## Which of the crystals of space group R-3c meets the minimum direct gap target

This search goes through 12 crystals of space group R-3c, one at a time, until one shows a minimum direct gap of 3.6 eV within 0.2 eV. Method: HSE06@PBE in GPAW. The crystal structures had been relaxed with PBE before these calculations.

Candidates with their known mean atomic mass:

| candidate | mean atomic mass (u) |
|---|---|
| InF3 | 43.0 |
| GaF3 | 31.7 |
| GaBO3 | 25.7 |
| CaCO3 | 20.0 |
| Ga2S3 | 47.1 |
| LuAlO3 | 50.0 |
| NaNO3 | 17.0 |
| Sr4PdO6 | 50.3 |
| CaSiO3 | 23.2 |
| AlBiO3 | 56.8 |
| AlF3 | 21.0 |
| Cs4PbI6 | 136.4 |

Earlier results for crystals of space group R-3c show that those with a higher mean atomic mass mostly have a smaller minimum direct gap. This guides the choice. The first candidate is CaCO3. Its minimum direct gap comes out as 7.3 eV. The value lies above the target. A higher mean atomic mass is called for, and AlBiO3, at 56.8 u, gives 3.7 eV. This is the crystal sought, and the search ends.